**Finding the biaxial strain in the (001) plane at which Ca2H2BrCl (P4mm) reaches a target static permittivity**

At which biaxial strain in the (001) plane does the static permittivity of Ca2H2BrCl (P4mm) come to 7.83, within 0.08? This question is answered here with PBE+D3(BJ) calculations in VASP. Only the settings -3, -2, -1 and 0 % were available for the runs.

The first run, at 0 %, gives 9.39. Run one used an end setting and came out too high. That leaves settings on one side only. Next is -1 %, which gives 8.85. A linear estimate from the last two runs puts the target near -2.9 %, so I chose the nearest available setting, -3 %, where the result is 7.89. That is within the tolerance, so this run concluded the search.

The table below lists all of the runs described above, in the order in which they were carried out.

| strain (%) | static relative permittivity |
|---|---|
| 0 | 9.39 |
| -1 | 8.85 |
| -3 | 7.89 |